## Biaxial strain in the (111) plane required for a target density in TiNi4GeO8 (F-43m)

Goal: a density of 5.432 g/cm³ for TiNi4GeO8 (F-43m), within 0.007 g/cm³, set by biaxial strain in the (111) plane. All runs are PET-OMat-S calculations in UPET. Calculations can be set up at 0, +0.75, +1.5 and +2.25 % and at no other settings.

A first calculation at 0 % yields 5.480 g/cm³.

Stretching a crystal usually lowers its density. As the value is too high, +0.75 % is the next setting to try. It gives 5.436 g/cm³.

With this result inside the tolerance, the search ends. It took two runs.